### Finding a target substitution energy among silver-doped crystals

The question is which of these 10 silver-doped crystals has a substitution energy of 6.19 eV, within 0.10 eV. The substitution energy is calculated with PET-OMat-S in UPET, one candidate at a time.

For each candidate, the distance to the site's neighbours from earlier calculations is as follows.

```
candidate,crystal structure,defect,mean distance to neighbours (Å)
MoP2,Cmc2_1,"Ag-doped, cell of 36 atoms",2.6230
TaNbRu6,P4/mmm,"Ag-doped, cell of 32 atoms",2.8125
Pt,fcc,"Ag-doped, cell of 27 atoms",2.8133
HgS,zinc blende,"Ag-doped, cell of 54 atoms",2.5374
MgCdSn2O6,R3,"Ag-doped, cell of 40 atoms",2.3358
PaIr3,P4/mmm,"Ag-doped, +2.4% biaxial strain in the (001) plane, cell of 32 atoms",2.9252
MgAuPd6,P4/mmm,"Ag-doped, cell of 32 atoms",2.8436
Zn2HgTe2Se,Cm,"Ag-doped, +4.5% biaxial strain in the (10-10) plane, cell of 24 atoms",2.7115
NiPdSi2,Pmn2_1,"Ag-doped, cell of 32 atoms",2.6539
BeSe,zinc blende,"Ag-doped, cell of 54 atoms",2.5179
```

Among silver-doped crystals, a larger distance to the site's neighbours has mostly gone with a lower substitution energy in earlier results, so the next candidate is chosen accordingly.

Starting with Ag-doped NiPdSi2, the calculated substitution energy is 2.09 eV.

That is too low, so the next pick has a smaller distance to the site's neighbours: Ag-doped MgCdSn2O6, with 2.3358 Å. It gives 6.17 eV.

That result is within the tolerance of the target, so this is the crystal the search was after.